At which biaxial strain in the (110) plane does the phonon-limited hole mobility at 300 K in the strained plane of AlBP2 (P-4m2) come to 411 cm²/(V s), within 30 cm²/(V s)? We answer this with calculations using PBEsol in Quantum ESPRESSO. For the mobility, the bands were fitted to HSE06 in VASP, and the electron–phonon couplings come from a GGA in Quantum ESPRESSO. Runs are possible only at -2.25, -1.5, -0.75 and 0 %, and the search therefore stays within this set.

At −2.25 %, the first calculation yields 1066 cm²/(V s).

The value from the first run is too high. That run used an extreme setting, so the search moves to the one side left open and tries −1.5 %. The result is 837 cm²/(V s).

A straight line through the last two runs reaches the target at about −0.10 %. The nearest available setting is 0 %, and it gives 397 cm²/(V s).

The result meets the target of 411 cm²/(V s) within the tolerance, so the search stops here.